We look for the share of Ag replaced by Au that brings the density of Al3Ag (Cu3Au type) to 5.2 g/cm³, with a tolerance of 0.1 g/cm³, using PBE calculations in Quantum ESPRESSO 7.5. The set of available settings is limited to 0, 25, 50, 75 and 100 %.

The first calculation is made at 50 % and gives 5.8 g/cm³. That value is too high, but a single run does not show in which direction to move. A second run at 0 % gives 4.6 g/cm³. From a straight line through the two most recent points, the target lies near 25 %. At 25 %, the nearest available setting, the result is 5.2 g/cm³. The target of 5.2 g/cm³ is met within the tolerance, and the search ends here.